Finding the pressure that gives W2Si3Ge (Imma) a chosen volume per atom

Which pressure gives W2Si3Ge (Imma) a volume per atom of 13.896 Å³? We accept any result within 0.020 Å³. To find out, we run PET-OMat-S calculations in UPET 0.3.1. Keep in mind that only a few settings are available. They are 0, 1.5, 3 and 6 GPa.

Our starting point is 0 GPa. There the calculation gives 14.089 Å³. The current value is too high. Here the physics helps, since pressure lowers the volume per atom. The next setting is therefore 1.5 GPa. It gives 13.986 Å³. A linear estimate from the last two runs points to about 2.8 GPa. We cannot use that exact value. The closest setting is 3 GPa, and it gives 13.887 Å³. That is what we wanted. The target of 13.896 Å³ is reached within the tolerance, and the search ends after three runs.